# Biaxial strain in the (001) plane and the mean nearest-neighbour distance of Al3GaIn2N6 (Cm)

Problem: determine the biaxial strain in the (001) plane that gives Al3GaIn2N6 (Cm) a mean nearest-neighbour distance of 1.9502 Å ± 0.0009 Å. Method: PBE, as run in VASP. The admissible settings are -1.5, -0.75, 0, +0.75 and +1.5 %, and no values between them are computed.

Starting at 0 %, the calculation gives 1.9546 Å. So far the value is too high. It is known that stretching a crystal usually moves its atoms apart. The search therefore moves to −1.5 %, with the result 1.9451 Å. A straight line through the last two points puts the target near −0.69 %. We run at −0.75 %, the nearest available setting, and obtain 1.9501 Å. This is within the tolerance, so the search ends.